### Screening crystals of space group P6_3/mmc for a crystal with a given density

Suppose we need a crystal with a density of 5.674 g/cm³, within 0.300 g/cm³, from a set of 12 crystals of space group P6_3/mmc. Calculations with r2SCAN in the unnamed plane-wave code are done for one candidate after another.

Below we list the mean atomic mass of all candidates, which is already known.

| candidate | mean atomic mass (u) |
|---|---|
| PbO | 111.60 |
| Yb | 173.05 |
| Co | 58.93 |
| WSe2 | 113.93 |
| PbTe | 167.40 |
| Si | 28.09 |
| Co3Si | 51.22 |
| NaF | 20.99 |
| Zr3O | 72.42 |
| Na | 22.99 |
| B2P | 17.53 |
| ZrB | 51.02 |

For crystals of space group P6_3/mmc, a higher mean atomic mass mostly goes with a higher density, as earlier results show. We use this to choose among the candidates.

We begin with Na, which gives 1.027 g/cm³.

That falls short, so a crystal with a higher mean atomic mass is next. For WSe2, with a mean atomic mass of 113.93 u, we find 8.686 g/cm³.

A straight line through the last two results puts the target at a mean atomic mass of about 78.17 u. Of the remaining candidates, Zr3O comes nearest with 72.42 u, and it gives 6.727 g/cm³.

Following a straight line through the previous two results leads to a mean atomic mass of about 50.11 u, so the next candidate is ZrB, at 51.02 u. It gives 5.713 g/cm³.

This crystal is the one we were looking for, found after four runs.